Worked example: the biaxial strain in the (001) plane at which W3MoO12 (P4mm) reaches a given density

Worked exercise: using PET-OMat-S in UPET, determine the biaxial strain in the (001) plane for which the density of W3MoO12 (P4mm) equals 5.95 g/cm³ to within 0.01 g/cm³. Only the settings -1.6, -0.8, 0, +0.8 and +1.6 % can be computed. Intermediate values are not available.

The opening run is made at -0.8 %, and it returns 6.14 g/cm³. Our value is too high at this stage. Since stretching a crystal usually lowers its density, the next setting to try is +0.8 %, and it gives 6.03 g/cm³. A straight line through the last two runs reaches the target at about +1.96 %. The nearest available setting is +1.6 %, which gives 5.95 g/cm³. With 5.95 g/cm³ at +1.6 %, the target of 5.95 g/cm³ is met. In total three runs were needed.